The task was to set the biaxial strain in the (001) plane so that Al2GaN3 (Cmc2_1) had a minimum direct gap of 3.527 eV, within 0.008 eV. Calculations with PBEsol+D3(BJ) in SIESTA answered it. We did not relax the structures here. That had been done earlier with PBEsol. Runs were possible only at -2.4, -1.6, -0.8 and 0 %.

The search began at 0 %, which gave 3.421 eV. The first run sat at the edge of the available settings, and its value came out too low. That left one side to search. -0.8 % came next and gave 3.509 eV.

The result improved but did not reach the target. At -1.6 %, further along, we got 3.549 eV. The search ended without a match. -1.6 % and -0.8 % sat next to each other, and the target of 3.527 eV lay between their results. Both missed the tolerance. -0.8 % was closer and gave 3.509 eV. Straight-line interpolation placed the target near -1.16 %.